The aim here is a film height of 3.305 Å for ZrPI (sheet), accurate to 0.002 Å, and the setting to vary is the share of I replaced by Te. All runs use r2SCAN in the unnamed code. It is worth stating the constraint explicitly: the only settings available for runs are 0, 6.25, 11.11 and 25 %.

The first calculation is done at 6.25 %. It gives 3.295 Å. That is too low, and from one run we cannot tell which way to go. So we try 11.11 % as well, which gives 3.304 Å. That lies within the tolerance of the target, so the search ends here.